Using MACE 0.3.16 with MACE-MPA-0, we search for the biaxial strain in the (100) plane giving BaFeCoAs2 (I-4m2) a strain normal to the plane of -1.0 %, within 0.2 %. Only the settings -2.4, -1.2, +1.2 and +2.4 % are available for runs.

First, at -1.2 %: 1.0 %.

The value so far is too high. Since a crystal that is stretched in a plane usually gets thinner across it, the next run uses +1.2 %, which gives -1.0 %.

The target of -1.0 % is thus met within the tolerance after two runs.